## Finding a crystal with a given elastic constant C33 among crystals that contain aluminium

This search goes through 11 crystals that contain aluminium to find one with an elastic constant C33 of 274.19 GPa, within 10.00 GPa. Candidates are calculated one by one with SevenNet-0, using SevenNet.

The following table gives the mean nearest-neighbour distance of the candidates, taken from earlier calculations.

\begin{tabular}{lrr}
\hline
candidate & structure & mean nearest-neighbour distance (Å) \\
\hline
AlGa2Sb3 & P3m1 & 2.692 \\
ScAlIn2N4 & P3m1 & 2.058 \\
AlGa2InO6 & R3 & 1.946 \\
NbAlCoIr & P4mm & 2.543 \\
Al8Co & I4/mmm & 2.676 \\
AlIn2As2P & I-4m2 & 2.540 \\
LaLuAl2O6 & P4/mmm & 2.010 \\
Al2CuPt & P3m1 & 2.502 \\
Al4SbAs2P & R3m & 2.462 \\
AlInS3 & R-3 & 2.445 \\
ZrAlC2 & R-3m & 2.235 \\
\hline
\end{tabular}

For crystals that contain aluminium, earlier results give a useful rule: when the mean nearest-neighbour distance is larger, the elastic constant C33 is mostly lower. The choice below follows this rule.

Candidate 1 is AlGa2Sb3, with a calculated elastic constant C33 of 69.34 GPa.

To raise the result, we choose a smaller mean nearest-neighbour distance. The candidate ZrAlC2 (2.235 Å) gives 257.83 GPa.

This is too low, so the next candidate should have a smaller mean nearest-neighbour distance. We take ScAlIn2N4, whose mean nearest-neighbour distance is 2.058 Å. It gives 222.83 GPa.

Here the rule of thumb fails. The result for ScAlIn2N4 moved away from the target, so the mean nearest-neighbour distance is not the whole story. We keep searching. To raise the result, we choose a smaller mean nearest-neighbour distance. The candidate AlGa2InO6 (1.946 Å) gives 275.34 GPa.

This result is within the tolerance, so this is the crystal being sought.